To find the crystal among 9 films with (0001) faces whose surface energy is 0.297 J/m², within 0.060 J/m², the candidates were calculated one by one with Quantum ESPRESSO at the PBE level.

The following table summarises the mean nearest-neighbour distance of each candidate as known from earlier calculations.

```
candidate    crystal structure    film  mean nearest-neighbour distance (Å)
TaCo3(0001)               R-3m  16.7 Å                               2.4891
La2O3(0001)              P-3m1   6.2 Å                               2.4364
Cu3Sn(0001)           P6_3/mmc   6.5 Å                               2.6550
In(0001)              P6_3/mmc   5.5 Å                               3.3834
GaCu3(0001)           P6_3/mmc   4.3 Å                               2.6147
Co(0001)                   hcp   8.0 Å                               2.4234
GaP(0001)                 R-3m  19.3 Å                               2.3246
La(0001)              P6_3/mmc  15.2 Å                               3.6507
Mg3Au(0001)           P6_3/mmc  12.9 Å                               2.7712
```

The choice of candidates was guided by earlier results for films with (0001) faces, which show that those with a larger mean nearest-neighbour distance mostly have a lower surface energy.

1. Starting with Mg3Au(0001), the surface energy comes out as 0.866 J/m².
2. Since the result is too high, I chose a crystal with a larger mean nearest-neighbour distance next, namely In(0001) (3.3834 Å), and it gives 0.330 J/m².

This value is sufficiently close to the target, so this crystal is the one the search was aiming for.